**Matching a wanted minimum direct gap among crystals of three elements**

Which of 9 crystals of three elements has a minimum direct gap of 1.23 eV, within 0.07 eV? We calculate the minimum direct gap for one candidate at a time, with PBEsol in GPAW. These calculations start from structures that were already relaxed with r2SCAN.

For each candidate, the table shows its known mean atomic mass.

| candidate | structure | mean atomic mass (u) |
|---|---|---|
| TiGeO4 | I-4m2 | 30.75 |
| BaAsH | R3m | 71.09 |
| Cs3NiF5 | P4/mbm | 61.38 |
| Si5GeSn2 | Cmm2 | 56.31 |
| ZnGa2S4 | I-4 | 47.58 |
| Mg3Te2Se | C222 | 67.85 |
| InAgI2 | I4/mcm | 119.12 |
| Cu2PbO2 | C2/c | 73.26 |
| LaNbO4 | Cmmm | 49.30 |

Earlier results for crystals of three elements show a pattern. Those with a higher mean atomic mass mostly have a smaller minimum direct gap. This guides the choice of the next candidate.

First up is LaNbO4, with a minimum direct gap of 2.36 eV. The result is above the target. We turn to a crystal with a higher mean atomic mass: Cu2PbO2, at 73.26 u. Its result is 0.78 eV. A linear estimate puts the ideal mean atomic mass at about 66.44 u. Among those left, Mg3Te2Se is nearest with 67.85 u. It gives 1.07 eV. Fitting a straight line to the last two results gives a mean atomic mass of about 64.87 u. So Cs3NiF5 is next, at 61.38 u. Its result is 1.22 eV. That is close enough to 1.23 eV. The search among the crystals ends here.